The target is a Debye temperature of 398.15 K, with a tolerance of 10.00 K. We compute candidates from 9 crystals of space group C2/c that contain oxygen one after the other, using rigid-ion Morse in LAMMPS. For each candidate we already know the mean atomic mass, given below:

\begin{tabular}{lr}
\hline
candidate & mean atomic mass (u) \\
\hline
ZrSi2O6 & 27.0 \\
MgTiO3 & 24.0 \\
Ba2MnO3 & 62.9 \\
MgZnSi2O6 & 24.2 \\
SrZnSi2O6 & 30.5 \\
Sr2MnO3 & 46.4 \\
SiGe2SnO8 & 35.0 \\
SrNiSi2O6 & 29.8 \\
SrCoGe2O6 & 38.8 \\
\hline
\end{tabular}

Among crystals of space group C2/c that contain oxygen, a higher mean atomic mass has mostly gone together with a lower Debye temperature in earlier results, and the search makes use of this. We begin with MgTiO3 and find 506.34 K. Too high. Next comes SrZnSi2O6, with a higher mean atomic mass of 30.5 u. We obtain 529.10 K. The rule of thumb fails for SrZnSi2O6, so more than the mean atomic mass matters here. We go on with the search. Since the result is too high, we go to a higher mean atomic mass: SrCoGe2O6, at 38.8 u, gives 398.31 K. With its value inside the tolerance around the target of 398.15 K, this crystal completes the search after three runs.